At which pressure does the mean nearest-neighbour distance of ScPb2PS6 (Fm-3m) reach 2.4597 Å, within 0.0040 Å? We answer this with optB86b-vdW calculations in VASP. Runs can be performed at 0, 2, 4 and 8 GPa, but not at any intermediate setting.

Our first run is at 0 GPa and gives 2.4821 Å. The value we have is too high, and pressure usually brings the atoms closer together. This places the next run at 2 GPa, which returns 2.4594 Å. That result meets the target of 2.4597 Å within the tolerance, and we stop after two runs.